The question is which pressure gives Sc (hcp) a product of resistivity and mean free path of 8.15 ×10⁻¹⁶ Ω m², with a tolerance of 0.03 ×10⁻¹⁶ Ω m². Runs with PBEsol in the unnamed plane-wave code settle it. We can run the calculation only at 0, 1.5, 3 and 4.5 GPa.

The first run, at 0 GPa, gives 8.70 ×10⁻¹⁶ Ω m². With the first run at the outermost setting and its value too high, all remaining settings lie on a single side. The calculation therefore continues with 3 GPa, which yields 8.31 ×10⁻¹⁶ Ω m². Drawing a straight line through the last two results, we expect the target at about 4.2 GPa. The nearest setting we can use is 4.5 GPa, which yields 8.15 ×10⁻¹⁶ Ω m². This lies within the tolerance, and the search ends after three runs.